Choosing one of the crystals of two elements by its electronic permittivity

The question here was which of the 12 crystals of two elements reaches an electronic permittivity of 5.634 to within 0.200. I used r2SCAN+D3(BJ)-ATM in the unnamed plane-wave code and calculated the candidates one after the other. For each candidate, the minimum direct gap is known from earlier calculations, as shown in the following table.

```
candidate  structure  minimum direct gap (eV)
V2O5            Pmmn                     2.42
Ga2S3             Cc                     2.37
NaI        rock salt                     4.53
SrCl2       fluorite                     5.99
BaC2            C2/m                     2.52
SnO2           I-42d                     2.91
SiO2          P3_221                     6.94
Nb2O5           C2/m                     3.36
HfS2          P2_1/c                     1.58
SrO        rock salt                     3.87
C5Br4         P2_1/c                     2.09
HfS2       CdI2 type                     2.23
```

Earlier results for crystals of two elements show that those with a larger minimum direct gap mostly have a lower electronic permittivity. I used this to guide my choice.

The first candidate I calculated was HfS2 (CdI2 type), and its electronic permittivity came out as 7.390.

To bring the result down, I went to Nb2O5, which has a larger minimum direct gap (3.36 eV). Its result was 4.735.

Using the last two results for a linear estimate, I expected the target at a minimum direct gap of about 2.98 eV. Among the remaining crystals, SnO2 with 2.91 eV was the nearest, and its result was 2.806.

Against my expectation, SnO2 moved the result away from the target. So other things besides the minimum direct gap must play a role, and I carried on. To bring the result up, I went to Ga2S3, which has a smaller minimum direct gap (2.37 eV). Its result was 5.536.

I took this crystal as the answer, having made four runs.